# The mean nearest-neighbour distance of ZrHf2NbO8 (Pmm2) as a function of strain along [001] under uniaxial stress: work so far

At which strain along [001] under uniaxial stress does ZrHf2NbO8 (Pmm2) reach a mean nearest-neighbour distance of 2.0623 Å, within 0.0007 Å? We settle this with MACE-MPA-0 calculations done in MACE. The setup allows runs at -1.2, 0, +1.2 and +2.4 % only, and nothing in between.

A first run at +2.4 % yields 2.0489 Å. The first run already used the setting at the end of the range, and its value came out too low. Only settings on one side remain, so the next run used +1.2 %, which gave 2.0531 Å. Drawing a straight line through the last two results puts the target at roughly −1.4 %. The next run was therefore at −1.2 %, the nearest available setting, and gives 2.0621 Å. The value is within the tolerance, and we stopped the search at this point, after three runs in total.